Finding the strain along [001] under uniaxial stress that gives Na2Se (antifluorite) the mean nearest-neighbour distance we want

We run UPET 0.3.1 with PET-OMAD-S on Na2Se (antifluorite) and change the strain along [001] under uniaxial stress until the mean nearest-neighbour distance lands on 2.9232 Å, within 0.0020 Å. We can only run calculations at -3, -1.5, 0, +1.5 and +3 %, so those are the settings we have to work with.

We begin with +1.5 %, which gives 2.9449 Å.

Right now we are too high. Here the physics helps: stretching a crystal usually moves its atoms apart. That points us to -1.5 %, which gives 2.9299 Å.

If we draw a straight line through the last two points, it reaches the target near -2.8 %. We run the closest available setting, -3 %, and get 2.9232 Å.

This one lands close enough to 2.9232 Å, inside the tolerance, and the search ends.

This table collects the runs described above, in the order we did them.

| strain (%) | mean nearest-neighbour distance (Å) |
|---|---|
| 1.5 | 2.9449 |
| -1.5 | 2.9299 |
| -3 | 2.9232 |